## Locating a target band gap within crystals of 5 elements

Using Quantum ESPRESSO and PBEsol, the band gap is calculated for candidates from a set of 13 crystals of 5 elements, one at a time, until a value within 0.10 eV of 0.72 eV is found.

Table: mean nearest-neighbour distance of each candidate, taken from earlier calculations.

\begin{tabular}{lrr}
\hline
candidate & structure & mean nearest-neighbour distance (Å) \\
\hline
CaTiSnPbO6 & F-43m & 2.1178 \\
Al2GaInAs3P & Pm & 2.4353 \\
AlGaIn2As2P2 & Fmm2 & 2.4493 \\
HfTiSiSnO8 & I-4m2 & 1.8148 \\
BaSrHfTiO6 & P4/mmm & 2.1458 \\
HfTi2TaSi4Ge4 & C222 & 2.5845 \\
Al3Ga2InAs3P3 & Cm & 2.3981 \\
CsRbNa2Be2F8 & P3 & 1.8499 \\
Al8CoNiRh2Ru4 & Cmmm & 2.5288 \\
Cd3HgTe2SeS & P3m1 & 2.6478 \\
ScAlGaInN4 & P2/m & 2.1331 \\
Ba3SrTaNbO9 & P3m1 & 2.1605 \\
Ga2In2SbAs2P & Pmm2 & 2.5020 \\
\hline
\end{tabular}

For crystals of 5 elements, earlier results indicate that mean nearest-neighbour distance and band gap mostly move in opposite directions: a larger mean nearest-neighbour distance goes with a smaller band gap. This relation is used to select candidates.

1. Run 1, CaTiSnPbO6: 3.06 eV.
2. Since the value exceeds the target, the search moves to a larger mean nearest-neighbour distance. Al2GaInAs3P, at 2.4353 Å, gives 0.99 eV.
3. The two most recent results, on a straight line, reach the target at a mean nearest-neighbour distance of approximately 2.4767 Å. Calculated next: Ga2In2SbAs2P (2.5020 Å), with 0.00 eV.
4. Joining the last two results by a straight line gives a mean nearest-neighbour distance of about 2.4535 Å for the target. The closest candidate left is AlGaIn2As2P2, at 2.4493 Å, which yields 0.66 eV.

This crystal meets the criterion, which concludes the search.